Defect formation energy screening across carbon interstitials

Among 10 carbon interstitials, a crystal with a defect formation energy of -1.744 eV ± 0.200 eV is sought. Candidates are calculated one by one with PBEsol in Quantum ESPRESSO 7.5. The maximum shift of a host atom of each candidate, known from earlier calculations, is listed below.

```
candidate   crystal structure                            defect  max. shift of a host atom (Å)
Al2Cu            antifluorite  C interstitial, cell of 25 atoms                            0.4
ZrHf3Ti2N6               P2/m  C interstitial, cell of 25 atoms                            1.3
Sn                     I4/mmm  C interstitial, cell of 33 atoms                            0.3
MgAg                     R-3m  C interstitial, cell of 33 atoms                            0.2
Ta                        bcc  C interstitial, cell of 33 atoms                            0.4
Ir                        fcc  C interstitial, cell of 28 atoms                            0.1
MoN                  P6_3/mmc  C interstitial, cell of 33 atoms                            0.8
Hf2InC               P6_3/mmc  C interstitial, cell of 33 atoms                            0.2
TaWMo2N4                 P3m1  C interstitial, cell of 33 atoms                            0.8
Zr                        hcp  C interstitial, cell of 37 atoms                            0.0
```

The selection uses a trend seen in earlier results for carbon interstitials: a larger maximum shift of a host atom mostly comes with a higher defect formation energy.

The search begins with the C interstitial in Hf2InC, for which the calculated defect formation energy is 2.556 eV.

This is too high, so a crystal with a smaller maximum shift of a host atom is next: the C interstitial in Zr, with a maximum shift of a host atom of 0.0 Å. It gives -1.735 eV.

With a deviation from -1.744 eV inside the tolerance, this crystal is the one sought.